## Finding the pressure that gives Zn4TeS3 (Cm) the right mean nearest-neighbour distance

At what pressure does Zn4TeS3 (Cm) arrive at a mean nearest-neighbour distance of 2.3577 Å, give or take 0.0040 Å? The search below answers this with PBE calculations in VASP 6.6.1. Runs are available at 0, 2, 4, 6 and 8 GPa and at no other settings.

The first run, at 0 GPa, gives 2.4012 Å. It is known that pressure usually brings the atoms closer together. Since the value found so far is too high, the search shifts accordingly to 2 GPa, where the result is 2.3782 Å. Fitting a straight line to the last two points puts the target near 3.8 GPa. At 4 GPa, the nearest setting available, the result is 2.3576 Å. This result is close enough to the target of 2.3577 Å, and the search stops.